Search of crystals that contain silicon for a specified value of density

This section describes a search among 10 crystals that contain silicon for one whose density equals 4.86 g/cm³, within 0.10 g/cm³. Each candidate is calculated individually with PBEsol in VASP 6.6.1.

The table below gives the known mean atomic mass of every candidate.

```
candidate,structure,mean atomic mass (u)
Al2Ru3Si,P-3m1,64.2
Si5C,Imm2,25.4
CrSiO4,Cmmm,24.0
Si3Sn2C,Cm,55.6
Si11Sn,P-4m2,35.6
CuAgHgSiSe4,I-4,89.5
SiC,NiAs type,20.0
NbSiC2,P-4m2,36.3
SiSn2Pb,R3m,118.2
SiO2,P6_322,20.0
```

Earlier results for crystals that contain silicon show that those with a higher mean atomic mass mostly have a higher density. This relation is used to guide the choice of candidates.

The first calculation is carried out for Al2Ru3Si and yields a density of 8.34 g/cm³. The target has been exceeded, which calls for a lower mean atomic mass. The next candidate is SiC, with 20.0 u, and the result is 3.98 g/cm³. Fitting a straight line to the last two points gives a mean atomic mass of roughly 28.9 u for the target. Among the candidates left, Si5C, with 25.4 u, is closest. Its result is 2.60 g/cm³. Contrary to expectation, the result for Si5C is further from the target. The mean atomic mass alone does not account for the behaviour, and the search continues. As the result is too low, a candidate with a higher mean atomic mass is taken next. For Si3Sn2C (55.6 u), the calculation gives 4.80 g/cm³. The value agrees with the target of 4.86 g/cm³ within the tolerance, so this crystal is the one being looked for.